Which of 12 crystals of three elements has a band gap of 0.363 eV, within 0.080 eV? The band gap is calculated for one candidate at a time with r2SCAN+D3(BJ) in GPAW. Before these calculations, the structures were relaxed with PBEsol.

For each candidate, the mean atomic mass is known in advance, as listed below.

```
candidate  structure  mean atomic mass (u)
GaInSe3          R32                    84
Cu2IBr         P-4m2                    83
In2AsP          P3m1                    84
GaCuSe2        I-42d                    73
Ga3AlAs4          Pm                    67
GaAlAs2       Pmc2_1                    62
GaAlP2            Cm                    40
GaIn2P3        I-4m2                    65
BaPI              Cc                    98
GaAlP2         P-4m2                    40
AlBP2           P3m1                    25
AlCuTe2         P3m1                    86
```

Among crystals of three elements, a higher mean atomic mass has in earlier results mostly gone together with a smaller band gap. The search draws on this tendency.

A first calculation for GaAlAs2 gives a band gap of 1.508 eV.

The value lies above the target. A higher mean atomic mass is called for, and BaPI, at 98 u, gives 0.388 eV.

This value is close enough to the target of 0.363 eV. The search among the crystals ends here.